Which of 11 crystals that contain arsenic has a volume per atom of 12.72 Å³, within 0.60 Å³? We calculate the volume per atom one candidate at a time with PBEsol in VASP.

The table gives the known mean atomic mass of every candidate.

| candidate | mean atomic mass (u) |
|---|---|
| In5As2P3 (I-4m2) | 82 |
| Ga7As2P3N2 (Cm) | 54 |
| Al3GaSb3As (R3m) | 74 |
| Cd4As2Se (P-6m2) | 97 |
| AlGa3SbAs3 (P3m1) | 73 |
| InB3AsN3 (P3m1) | 33 |
| In5AsP3N (Imm2) | 76 |
| LaAs3O8 (Cm) | 41 |
| Al6AsP5 (C222) | 33 |
| Ga7As6P (R3m) | 69 |
| Al3Ga2BAs6 (P31m) | 57 |

Among crystals that contain arsenic, a higher mean atomic mass has mostly gone with a larger volume per atom in earlier results, and this guides the search.

Cd4As2Se is tried first, with a volume per atom of 28.83 Å³.

This is too high, so a crystal with a lower mean atomic mass follows: InB3AsN3 (33 u), giving 12.01 Å³.

To raise the result, the next candidate has a higher mean atomic mass: LaAs3O8 at 41 u, yielding 12.57 Å³.

The search ends with LaAs3O8, whose value of 12.57 Å³ meets the target.